Searching crystals that contain germanium for a wanted estimated Vickers hardness

The task is to find, among 10 crystals that contain germanium, one with an estimated Vickers hardness of 6.2 GPa within 0.2 GPa. Each candidate is calculated in turn with MACE-MPA-0 in MACE 0.3.16.

The mean nearest-neighbour distance of each candidate is known from earlier calculations:

```
candidate,structure,mean nearest-neighbour distance (Å)
Si3GeC2,P2_1,1.9991
Si9Ge,R3m,2.3692
Si4GeC,P3m1,2.1509
Si3Ge3N8,C2,1.7757
Si5Ge3C2,Cm,2.1058
Si8Ge7C,F-43m,2.2776
Ge3Sn2C,P3m1,2.3086
Si6Ge2SnC3,Cm,2.0455
Si2Ge2SnC,P3m1,2.2034
Ge5Sn2C,P3m1,2.4033
```

Earlier results for crystals that contain germanium show that those with a larger mean nearest-neighbour distance mostly have a lower estimated Vickers hardness. This guides the choice of the next candidate. The search begins with Si5Ge3C2, which gives 5.4 GPa. To bring the value up, Si3GeC2 is taken next, since its mean nearest-neighbour distance is smaller (1.9991 Å). The result is 9.9 GPa. Drawing a straight line through the last two results gives a mean nearest-neighbour distance of about 2.0868 Å for the target. Next, then, is Si6Ge2SnC3 (2.0455 Å), with 6.2 GPa. Since this result meets the target within the tolerance, this crystal is the answer.